### Target mean nearest-neighbour distance in crystals of two elements

Which of 12 crystals of two elements has a mean nearest-neighbour distance of 2.473 Å, within 0.020 Å? The mean nearest-neighbour distance is calculated with PBEsol in GPAW 26.7.0, one candidate at a time. The mean atomic mass of each candidate, known beforehand, is listed here.

```
candidate,structure,mean atomic mass (u)
MgW,Cmmm,104.07
MgTe,P6_422,75.95
AlCo,WC type,42.96
Pt3Rh,P4/mmm,172.04
Al3Ni5,Cmmm,46.80
AgSe,zinc blende,93.42
Ta7Ag,Im-3m,171.81
VSe,wurtzite,64.96
Ge7Pb,Pmm2,89.45
SbCl3,P6_3,57.03
Al6S7,P2_1/m,29.72
Au2Pb,cubic Laves,200.38
```

For crystals of two elements, earlier results indicate that the mean nearest-neighbour distance is mostly larger where the mean atomic mass is higher. The choice of candidates follows this trend.

The search begins with MgTe, which gives 2.810 Å. The result exceeds the target. Moving to a lower mean atomic mass, we take Al6S7 (29.72 u), which gives 2.393 Å. From a straight line through the last two points, the target lies at a mean atomic mass of about 38.59 u, so AlCo, the nearest remaining candidate at 42.96 u, is next and gives 2.449 Å. The last two results, on a straight line, place the target near a mean atomic mass of 48.63 u. We take Al3Ni5, the closest of the rest at 46.80 u, and obtain 2.459 Å. This crystal fits the requirement within the tolerance, which completes the search after four runs.